Which of 10 crystals of space group Pmn2_1 that contain antimony has a minimum optical phonon frequency of 29 cm⁻¹, within 2 cm⁻¹? We calculate the minimum optical phonon frequency with PBEsol in the unnamed code, one candidate at a time. The following table collects the mean nearest-neighbour distance of each candidate from earlier calculations.

| candidate | mean nearest-neighbour distance (Å) |
|---|---|
| In2SbAs | 2.679 |
| CuSnSb | 2.570 |
| Ga2SbAs | 2.495 |
| PtSnSb | 2.654 |
| In2SbCl | 2.703 |
| Al2SbAs | 2.507 |
| GaAlSb2 | 2.649 |
| NiSnSb | 2.532 |
| AuSnSb | 2.716 |
| FeSbI | 2.516 |

Earlier results for crystals of space group Pmn2_1 that contain antimony show that those with a larger mean nearest-neighbour distance mostly have a lower minimum optical phonon frequency. We can use this to guide our choice.

The first candidate is GaAlSb2, and its minimum optical phonon frequency comes out as 40 cm⁻¹. We are above the target, so we go to In2SbAs, whose mean nearest-neighbour distance of 2.679 Å is larger. This gives 36 cm⁻¹. To bring the value down toward the target, we try In2SbCl, with a larger mean nearest-neighbour distance of 2.703 Å. The result is 11 cm⁻¹. The search is now finished, and it has not found the crystal we were after. From the rule behind the search and the values computed so far, the mean nearest-neighbour distance should fall between 2.679 Å and 2.703 Å. Checking the remaining candidates shows that none of them is in this range. The nearest result came from In2SbAs, at 36 cm⁻¹.